Finding the biaxial strain in the (001) plane at which ZnInSiN3 (Cc) reaches a target volume per atom

The task is to find the biaxial strain in the (001) plane at which ZnInSiN3 (Cc) has a volume per atom of 11.60 Å³, to within 0.03 Å³. Each run uses PBEsol in VASP 6.6.1. Runs can only be done at -1.2, 0, +1.2 and +2.4 %. Nothing in between is available.

The first run, at 0 %, gives 11.80 Å³.

The value so far is too high. Since stretching a crystal usually gives it more volume, the next run moves to -1.2 %, which gives 11.60 Å³.

That is close enough to the target of 11.60 Å³, so the search stops here after two runs.